Screening crystals that contain boron for a prescribed formation energy

Which of the 17 crystals that contain boron has a formation energy of -0.97 eV/atom? A result within 0.06 eV/atom is accepted, and the formation energy is obtained for each candidate separately from rVV10 calculations in VASP 6.6.1. The search is guided by the mean atomic mass, which is known for each candidate and given in the table below.

```
candidate  structure  mean atomic mass (u)
InB3N4         P-6m2                 25.41
AlB3P4          Amm2                 22.91
BSbN2           Amm2                 40.15
GaB3As2N2       Pmm2                 35.00
InB2N3          C2/m                 29.74
BN          wurtzite                 12.41
Al5BN6         P-62m                 19.15
AlBN2           Amm2                 16.45
InB2N3          Amm2                 29.74
ScB2N3         P-6m2                 18.10
VBN2           P-6m2                 22.44
B2PN           P-6m2                 16.65
AlB2N3          C2/m                 15.10
InB5N6         P-6m2                 21.08
AlBAs2          C2/m                 46.91
Al2B2P3N       P-6m2                 22.81
Ga2B2PN3        Pmm2                 29.26
```

Earlier results for crystals that contain boron show that those with a higher mean atomic mass mostly have a higher formation energy. This is used to guide the choice of the next candidate.

A first calculation is made for AlBAs2, giving 0.02 eV/atom.

This is too high, so a crystal with a lower mean atomic mass is taken next: InB2N3 (C2/m), whose mean atomic mass is 29.74 u. It gives -0.38 eV/atom.

Since the result exceeds the target, the next candidate should have a lower mean atomic mass. Al5BN6 is chosen (19.15 u), and -1.01 eV/atom is obtained.

The crystal sought has thus been found, after three runs.